## Identification of a crystal with a prescribed elastic constant C13 among crystals that contain cadmium

Among 13 crystals that contain cadmium, a crystal with an elastic constant C13 of 30 GPa within 1 GPa is sought. The candidates are calculated one after another with Stillinger-Weber in LAMMPS.

As a starting point, the volume per atom of each candidate, as determined in earlier calculations, is shown below.

```
candidate            volume per atom (Å³)
Cd8Te4SeS3 (P3m1)                   29.53
ZnCd6S7 (I-4m2)                     24.02
Cd6TeSe5 (P3m1)                     28.66
Zn3CdHgS5 (R3m)                     21.73
ZnCd3SeS3 (P3m1)                    24.32
Zn3CdTe2Se2 (P-4m2)                 26.70
Cd5HgSe4S2 (P3m1)                   26.78
Cd4HgTe5 (P3m1)                     33.93
Zn4CdTeSe4 (R3m)                    24.77
HgCdTe2 (P-4m2)                     33.84
Zn2CdTe2Se (I-4m2)                  28.13
ZnCd2HgS4 (P-4m2)                   23.53
Zn3Cd2Te2Se3 (R3m)                  26.80
```

For crystals that contain cadmium, it is known from earlier results that the elastic constant C13 is mostly lower where the volume per atom is larger. This relation served as a guide in the search.

The first crystal examined is Zn4CdTeSe4, and its elastic constant C13 is 41 GPa. The value is too high, and Cd8Te4SeS3, having a larger volume per atom of 29.53 Å³, is therefore examined. It gives 30 GPa. The target of 30 GPa is reached by Cd8Te4SeS3, which gives 30 GPa.